### Finding the strain along [110] under uniaxial stress that gives BaNaHfBiO6 (F-43m) a chosen volume per atom

This section looks for the strain along [110] under uniaxial stress at which BaNaHfBiO6 (F-43m) has a volume per atom of 14.537 Å³. A deviation of 0.007 Å³ is allowed. The calculations use PBE in VASP 6.6.1. The set of possible settings is -2.25, -1.5, -0.75 and 0 %, and no others can be run.

The search begins at -2.25 %. Here the result is 14.489 Å³.

So far the result is too low. Since stretching a crystal usually gives it more volume, the next setting should be -0.75 %. The run with -0.75 % gives 14.585 Å³.

The last two runs define a straight line. This line reaches the target at roughly -1.50 %. The run at the nearest setting, -1.5 %, gives 14.539 Å³.

The result matches 14.537 Å³ within the tolerance. So the search stops after three runs.